Electron affinity of Ge (diamond) as a function of thickness of a hydrogen-capped film with (111) faces

The aim is to find the thickness of a hydrogen-capped film with (111) faces for which Ge (diamond) has an electron affinity of 3.793 eV, with a tolerance of 0.007 eV. Each run is a calculation with r2SCAN in GPAW. The atomic positions and cell shapes were taken from a prior relaxation with PBEsol. Keep in mind that runs exist for 6.5, 9.8, 13.1 and 16.4 Å only.

Starting at 9.8 Å, we obtain 3.883 eV. This value is too high. With only one run we cannot tell in which direction to move, so we try 13.1 Å next and get 3.917 eV. Wrong direction. The next run is on the other side, at 6.5 Å, and gives 3.795 eV. This meets the target within the tolerance. In total the search took three runs.

Here are all the runs from this section, in the order they were made.

\begin{tabular}{lr}
\hline
thickness (Å) & electron affinity (eV) \\
\hline
9.8 & 3.883 \\
13.1 & 3.917 \\
6.5 & 3.795 \\
\hline
\end{tabular}